This section searches 11 crystals of two elements for a density of 13.2 g/cm³, within 0.2 g/cm³. Each candidate is calculated in turn with PBE+SOC in the unnamed plane-wave code. The following table gives the mean atomic mass of each candidate, known beforehand.

```
candidate    structure  mean atomic mass (u)
KZn          CsCl type                 52.24
MoSb         rock salt                108.86
InP        zinc blende                 72.90
ZrOs         CsCl type                140.73
LaSb         rock salt                130.34
CdSe          wurtzite                 95.69
GdO        zinc blende                 86.62
CaSe         rock salt                 59.52
CdSe       zinc blende                 95.69
RbBr         rock salt                 82.69
BaTe       zinc blende                132.47
```

For crystals of two elements, earlier results link mean atomic mass and density. A higher value of one mostly comes with a higher value of the other. The choice of candidates follows this.

1. The first candidate is KZn. Its density comes out as 2.3 g/cm³.
2. Too low a value calls for a higher mean atomic mass. The next candidate is BaTe, at 132.47 u. The result is 3.7 g/cm³.
3. The result is too low. So the search turns to a higher mean atomic mass. The choice is ZrOs, at 140.73 u. Its result is 13.2 g/cm³.

The tolerance is met. The search ends after three runs.